# Which biaxial strain in the (001) plane gives the wanted bulk modulus for LiBO2 (I-42d)

At which biaxial strain in the (001) plane does the bulk modulus of LiBO2 (I-42d) equal 153.5 GPa, within 0.8 GPa? Calculations with PBEsol in Quantum ESPRESSO 7.5 settle it. Settings are fixed in advance. They are -0.75, 0, +0.75 and +1.5 %, and runs are possible at these only.

A first calculation at -0.75 % gives 170.5 GPa. No setting lies past the one used first. That first value was too high. The search can therefore move in one direction only. It moves to +0.75 %, which gives 159.2 GPa.

The last two runs suggest, on a straight line, a setting of about +1.51 %. The nearest available one is +1.5 %. At +1.5 %, the value is 153.7 GPa. The target is met. The search ends here, after three runs.